### Which of the crystals that contain gallium has the wanted band gap

The task is to find, among 14 crystals that contain gallium, a crystal with a band gap of 2.836 eV. The tolerance is 0.100 eV. The calculations use optB88-vdW in VASP 6.6.1, one candidate at a time. The crystal structures had been relaxed beforehand with a different method, PBEsol.

The table below lists the mean atomic mass of each candidate. These values are already known.

```
candidate           mean atomic mass (u)
Ga2Te5 (I4/m)                     111.06
Sc3GaN4 (R-3m)                     32.58
GaInAs2 (R3m)                      83.60
Ga2SiGeO7 (Cm)                     32.01
Sc4AlGaIn4N10 (Pm)                 43.79
GaTlTeSe (Cm)                     120.17
Ga5InSb5P (Pmm2)                   91.93
GaIn2SbAs2 (P3m1)                  95.16
Sc2AlGaO6 (P-6m2)                  28.26
Ga4Pt (Ccce)                       94.79
ScGa2InO6 (R3)                     39.52
Al3GaS6 (R-3)                      34.30
Ga3In3Sb5As (Cm)                  103.11
LiGaW2O8 (P2/c)                    47.69
```

Earlier results for crystals that contain gallium show a pattern. Those with a higher mean atomic mass mostly have a smaller band gap. This guides our choice among them. The first candidate is Sc2AlGaO6. Its band gap comes out at 3.266 eV. The result is too high. The search moves to a higher mean atomic mass. The next candidate is ScGa2InO6, at 39.52 u. It yields 2.914 eV. This value is close enough to 2.836 eV. The search is complete after two runs.